In this section I look among 9 crystals that contain barium for one whose net spin moment per atom is 0.466 μB, to within 0.020 μB. Each candidate was calculated in turn with revPBE, using SIESTA 5.4.2.

Earlier calculations provide the volume per atom of every candidate, and I collect them here.

| candidate | volume per atom (Å³) |
|---|---|
| Ba2CaOsO6 (Fm-3m) | 15.4 |
| Ba2NbRuO6 (Fm-3m) | 13.8 |
| BaCo2SbAsO8 (R3) | 14.8 |
| Ba2VSbO6 (Pm) | 19.1 |
| Ba2ZrRuO6 (Fm-3m) | 14.3 |
| BaCo2AsPO8 (R3) | 13.3 |
| BaSrZrRuO6 (F-43m) | 14.0 |
| BaSrVSbO6 (Pm) | 18.0 |
| BaSrRu2O6 (Imm2) | 13.2 |

Among crystals that contain barium, a larger volume per atom has mostly gone together with a smaller net spin moment per atom in earlier results, and I let this guide my choice. For Ba2VSbO6, the first candidate, I obtain 0.071 μB. This is too low, so I turned to a crystal with a smaller volume per atom: BaSrZrRuO6, whose volume per atom is 14.0 Å³. It gives 0.199 μB. Since the value falls short of the target, the next candidate should have a smaller volume per atom. I chose BaCo2AsPO8 (13.3 Å³) and obtained 0.462 μB. With this, I have found the crystal sought. The search took three runs.